Using PBEsol in the unnamed plane-wave code, I calculate the transverse speed of sound of 11 crystals of two elements one by one until one comes to 2.87 km/s, within 0.04 km/s.

Below is the mean atomic mass of all candidates, known before the search.

\begin{tabular}{lr}
\hline
candidate & mean atomic mass (u) \\
\hline
SrAl2 (cubic Laves) & 47 \\
NbMo2 (I4/mmm) & 95 \\
Sn4S5 (I4/m) & 71 \\
PtSi (Pnma) & 112 \\
Sc2Ge (P6\_3/mmc) & 54 \\
CrB2 (P6\_3/mmc) & 25 \\
InP (zinc blende) & 73 \\
La2Mg17 (R-3m) & 36 \\
Y2O3 (P-3m1) & 45 \\
HfCo2 (cubic Laves) & 99 \\
YGa2 (P6/mmm) & 76 \\
\hline
\end{tabular}

Earlier results for crystals of two elements show that those with a higher mean atomic mass mostly have a lower transverse speed of sound. I use this to choose the next candidate.

1. My first calculation is for SrAl2, which gives 3.42 km/s.
2. Too high. The next candidate should have a higher mean atomic mass, so I pick Sn4S5 (71 u), which gives 2.09 km/s.
3. The last two results, joined by a straight line, point to a mean atomic mass of about 57 u. I pick Sc2Ge, the nearest remaining candidate with 54 u, which gives 2.90 km/s.

This is the crystal I was after, which ends the search.